Sought is the crystal among 11 crystals that contain nickel with a volume per atom of 20.6 Å³, within 0.4 Å³. The volume per atom is calculated one candidate at a time with PBE in VASP 6.6.1.

The mean atomic mass, already known for each candidate, is listed below.

| candidate | structure | mean atomic mass (u) |
|---|---|---|
| BaNiCuSb2 | I-4m2 | 100.6 |
| NiIr2RuSi8 | Cm | 64.1 |
| Tm2Ga5NiSn2 | P4mm | 98.3 |
| Ca4NiPd4As5 | Cmcm | 72.8 |
| Cs2NiSb2 | Cmcm | 113.6 |
| Al3Ni2Cu2 | C2/m | 46.5 |
| NdIn4Ni | Cmcm | 110.4 |
| CeFeNiSi | Cmcm | 70.7 |
| ErInCo2Ni3 | Pnma | 82.3 |
| Li2FeNiO4 | I-4m2 | 24.1 |
| Al3NiRu2 | Pmmm | 57.0 |

For crystals that contain nickel, earlier calculations indicate that the volume per atom is mostly larger where the mean atomic mass is higher. Candidates are selected with this in mind.

A volume per atom of 14.2 Å³ is obtained for ErInCo2Ni3, the first candidate. The result is too low. BaNiCuSb2, whose mean atomic mass is higher at 100.6 u, follows and gives 23.8 Å³. A straight line through the last two points meets the target at a mean atomic mass of about 94.5 u. The nearest remaining crystal is Tm2Ga5NiSn2 (98.3 u), which gives 20.6 Å³. This matches 20.6 Å³ within the tolerance, so the search is concluded with this crystal.